**A target electron affinity sought within films that contain selenium**

The aim is to identify, among 13 films that contain selenium, one whose electron affinity equals 3.4 eV within 0.1 eV. Each candidate is calculated separately in VASP 6.6.1 using PBE+D3(BJ). Relaxation of the crystal structures had been carried out beforehand with PBE. Previous calculations give the following values of the band gap for the candidates.

| candidate | crystal structure | film | band gap (eV) |
|---|---|---|---|
| InAgSe2(110) | I-42d | 4.4 Å | 1.8 |
| AlAgSeS(010) | Cc | 4.2 Å | 2.7 |
| NaGaSe2(101) | I4/mcm | 4.9 Å | 2.0 |
| Zn5Se3S2(100) | I-4m2 | 8.0 Å | 2.0 |
| ZnHgSe2(11-20) | R3m | 8.5 Å | 1.0 |
| BiSeI(010) | Pnma | 6.3 Å | 1.5 |
| MgCdSe2(11-20) | P3m1 | 8.6 Å | 2.1 |
| CdSe(110) | zinc blende | 8.8 Å | 1.3 |
| Zn3TeSeS(010) | Cm | 6.1 Å | 2.0 |
| Cd2SeS(11-20) | P3m1 | 8.6 Å | 1.7 |
| ZnHgTeSe(11-20) | R3m | 8.8 Å | 1.0 |
| ZnSe2(110) | Pa-3 | 9.0 Å | 0.9 |
| SnSeS(110) | Imma | 10.8 Å | 0.6 |

For films that contain selenium, previous results show a tendency for the electron affinity to be smaller where the band gap is larger. This is used to guide the search. For the first candidate, InAgSe2(110), the calculation yields 4.0 eV. With the value too high, MgCdSe2(11-20) is chosen next for its larger band gap of 2.1 eV. The calculation returns 4.0 eV. Too high, so AlAgSeS(010) is tried next, with a larger band gap of 2.7 eV. Its result is 3.5 eV. The deviation from the target is within the tolerance, which identifies this crystal as the one sought.